We search 15 crystals of two elements for one with a maximum zone-centre phonon frequency without LO shift of 573.6 cm⁻¹, within 20.0 cm⁻¹, and calculate each candidate in turn with PBEsol in the unnamed code.

The table lists the mean atomic mass of each candidate, which is already known.

```
candidate   structure  mean atomic mass (u)
Si7Sn5           P3m1                  65.8
InCl2            Pnna                  61.9
V8Cr           I4/mmm                  51.1
V2Pd           P4/nmm                  69.4
Fe3Pt          P4/mmm                  90.7
SiO2            Fd-3m                  20.0
SnF3            Fm-3m                  43.9
Al3Rh2          P-3m1                  57.4
TaB         rock salt                  95.9
CeO2           rutile                  57.4
LaAl6           Pm-3m                  43.0
V7Mn           I4/mmm                  51.4
FeNi3      Cu3Au type                  58.0
AlAg8          I4/mmm                  98.9
GaRe3           Pm-3n                 157.1
```

For crystals of two elements, earlier results link a higher mean atomic mass to a lower maximum zone-centre phonon frequency without LO shift in most cases, and we pick candidates accordingly. First comes InCl2, with a result of 324.1 cm⁻¹. This is too low, so we move to a crystal with a lower mean atomic mass: SiO2, with 20.0 u. It gives 1184.4 cm⁻¹. From the last two points, a straight line gave about 49.7 u for the mean atomic mass at the target. V8Cr, with 51.1 u, was nearest among those left and gave 266.2 cm⁻¹. Fitting a straight line to the last two results gives about 40.7 u for the mean atomic mass. The closest candidate left is LaAl6 (43.0 u), which yields 585.6 cm⁻¹. This crystal matches the target of 573.6 cm⁻¹, and the search ends.